This memo describes a search among 10 crystals that contain zirconium for one with a band gap of 1.33 eV, within 0.20 eV. Candidates are calculated one by one with PBE0 in VASP. The geometries were taken from an earlier relaxation with PBE+D3(BJ).

The mean atomic masses of the candidates are known beforehand and are tabulated below.

```
candidate	mean atomic mass (u)
ZrHfBr4Cl4 (P2)	73.1
ZrHfCl4F4 (P2)	48.8
ZrSnSe4 (P3m1)	87.6
ZrPtS4 (P2/m)	69.1
ZrSnS4 (P3m1)	56.4
ZrSe2 (CdI2 type)	83.1
ZrHfBr8 (P2)	90.9
ZrHf2Se2S4 (P3m1)	81.6
ZrCl4 (P2/c)	46.6
Zr2HfSe6 (P-31m)	92.8
```

Among crystals that contain zirconium, a higher mean atomic mass has in earlier results mostly gone with a smaller band gap. The choice of candidates is guided accordingly.

The search begins with ZrHfBr4Cl4. Its band gap is calculated as 4.80 eV. With the result too high, a candidate with a higher mean atomic mass is selected, namely Zr2HfSe6 at 92.8 u. It yields 1.42 eV. The search is therefore complete, with this crystal as the result after two runs.